Which of 8 crystals of space group R-3 has a Debye temperature of 389 K, within 8 K? The Debye temperature is calculated for one candidate at a time with PBEsol in the unnamed plane-wave code.

From earlier calculations, the candidates have the following mean nearest-neighbour distances:

| candidate | mean nearest-neighbour distance (Å) |
|---|---|
| TaNbAg2O6 | 2.0640 |
| Ga2O3 | 1.9186 |
| MgHfO3 | 2.0315 |
| In2O3 | 2.1236 |
| ZrZnO3 | 2.0347 |
| V6Mo | 2.5313 |
| Ag6TeO6 | 2.0472 |
| Al2O3 | 1.8532 |

The choice follows a trend from earlier results for crystals of space group R-3: where the mean nearest-neighbour distance is larger, the Debye temperature is mostly lower.

1. The first calculation, for MgHfO3, gives a Debye temperature of 480 K.
2. This is too high, so the next candidate has a larger mean nearest-neighbour distance: In2O3, at 2.1236 Å. It gives 413 K.
3. The last result is above the target, so V6Mo follows, whose mean nearest-neighbour distance of 2.5313 Å is larger. It yields 382 K.

This is the crystal the search was looking for. It took three runs.